**Tuning the Fermi velocity of RhMo (R-3m) by biaxial strain in the (0001) plane**

At which biaxial strain in the (0001) plane does RhMo (R-3m) reach a Fermi velocity of 6.00 ×10⁵ m/s, within 0.01 ×10⁵ m/s? We determine this by WC calculations with FLEUR. Before these calculations, all structures were relaxed with PBEsol. Each run must use one of the settings -1, 0, +1 and +2 %. Other settings are not available.

At -1 %, the first calculation gives 6.10 ×10⁵ m/s. Because the opening run was made at an extreme setting and already gave a value that is too high, the search can only move in one direction. We continue with 0 %, which yields 6.07 ×10⁵ m/s. The last two runs, joined by a straight line, point to roughly +2.3 %. At +2 %, the nearest setting available, the result is 5.88 ×10⁵ m/s. From a linear estimate through the two most recent runs, the target should lie at about +0.7 %. The next run is at +1 %, the nearest available setting, and gives 6.01 ×10⁵ m/s. That is close enough to the target, and no further run is needed.